Here is how I looked for the shear strain between [1-100] and [0001] that brings the mean nearest-neighbour distance of Li3In2 (R-3m) to 2.8202 Å, within 0.0008 Å. All runs used PBEsol in GPAW. The setup allows runs at 0, +1.5, +3 and +4.5 %, but not at any other setting.

The run at 0 % came first, with 2.8221 Å. After the first result came back too high at an end of the range, the search could only go one way. +3 % was next in line and returned 2.8139 Å. The results at 0 % and +3 % bracket the target, so +1.5 % came next. That gave 2.8180 Å. Neither of the adjacent settings 0 % and +1.5 % gets within the tolerance, although 2.8202 Å lies between what they give. The best of them is 0 %, with 2.8221 Å. By linear interpolation the target would be reached at about +0.7 %, which is not one of the available settings.

All of the runs above are collected here in the order I ran them.

```
strain (%)  mean nearest-neighbour distance (Å)
0                                        2.8221
3                                        2.8139
1.5                                      2.8180
```